The question: at which biaxial strain in the (10-10) plane does the volume per atom of BN (wurtzite) reach 5.572 Å³, within 0.020 Å³? We answer it with PBEsol calculations in VASP. The available settings are -3, -2, -1 and 0 %. No other values can be run.

First run: 0 %. Result: 5.886 Å³. We try -1 % next, because the value is too high and stretching a crystal usually gives it more volume. The run gives 5.781 Å³. From the last two runs, a linear estimate gives about -3.0 %. The closest setting we can use is -3 %. This gives 5.576 Å³. This meets the target of 5.572 Å³. The search took three runs.